At which biaxial strain in the (0001) plane does the density of Mg2Cu3Au (R-3m) reach 7.78 g/cm³, within 0.01 g/cm³? This was determined by SevenNet-l3i5 calculations in SevenNet 0.13.0. Only the following settings can be computed: -0.75, 0, +0.75 and +1.5 %.

A first calculation at 0 % gives a value of 7.73 g/cm³. The result up to this point is too low. Given that stretching a crystal usually lowers its density, the setting -0.75 % is taken next, and it gives 7.78 g/cm³. This agrees with the target of 7.78 g/cm³ within the tolerance, and the search ends after two runs.